The aim is to find the strain along [1-100] under uniaxial stress at which the band gap of HgSe (P3_221) reaches 2.327 eV, within 0.006 eV. This is determined with GLLB-SC calculations in GPAW. All structures used here had previously been relaxed with HSE06. Runs are available at -2.25, -1.5, -0.75 and 0 % and at no intermediate or further settings.

The run at 0 % is the first and gives 2.357 eV. With the first run at the edge of the range giving too high a value, the search could only move in one direction. -1.5 % was therefore used next and gave 2.284 eV.

Drawing a straight line through the last two points puts the target near -0.62 %. The run at -0.75 %, the nearest available setting, gives 2.328 eV. This meets the target within the tolerance. The search stops here, with three runs made in total.